## The biaxial strain in the (100) plane at which SrZrAl6O12 (C2) reaches a target band gap

We look for the biaxial strain in the (100) plane that brings the band gap of SrZrAl6O12 (C2) to 3.35 eV within 0.02 eV, using LDA in Quantum ESPRESSO. We take the crystal structures from an earlier relaxation with PBE. Runs are possible at -3, -2, -1 and 0 %, and at no other setting.

The first run, at 0 %, gives 3.12 eV. The run at the extreme setting returns a value below the target. This leaves settings on one side only, and the next candidate there is −2 %. It yields 3.36 eV. We accept this result, since it falls within the tolerance around the target 3.35 eV. The search ends after two runs. An interpolation between the runs gives about −1.92 % for exactly 3.35 eV.